The aim is to identify which of 8 crystals of four elements has a bulk modulus of 57.40 GPa, to within 8.00 GPa. The bulk modulus is calculated with PET-OMAD-S in UPET, one candidate at a time.

The following table lists the volume per atom of the candidates, taken from earlier calculations.

```
candidate          volume per atom (Å³)
HfTaNb2C4 (I-4m2)                11.261
Ga2BSbAs2 (I-4m2)                20.998
SiGe4SnN8 (C2/m)                 10.196
Al2GaAsN2 (I-4m2)                14.112
ZrNbCN (P4/mmm)                  11.495
TaVSi2As2 (P4mm)                 14.958
Al5BPN5 (P3m1)                   10.770
AlGaIn2Sb4 (Pmm2)                31.616
```

For crystals of four elements, previous results suggest that the volume per atom and the bulk modulus tend to move in opposite directions: those with a larger volume per atom mostly have a lower bulk modulus. This serves as a guide in the present search.

As the first candidate, SiGe4SnN8 is calculated, yielding a bulk modulus of 223.70 GPa. To lower the result, a candidate with a larger volume per atom is selected, namely Ga2BSbAs2 (20.998 Å³). It yields 74.36 GPa. This value is too high, so a crystal with a larger volume per atom is considered next: AlGaIn2Sb4, whose volume per atom is 31.616 Å³. It gives 44.08 GPa. After three runs, the search ends without a match. The results so far, read together with the rule that guided the search, place the wanted crystal at a volume per atom between 20.998 Å³ and 31.616 Å³. However, none of the remaining candidates falls within this interval. The closest result was that of AlGaIn2Sb4, at 44.08 GPa, against a target of 57.40 GPa.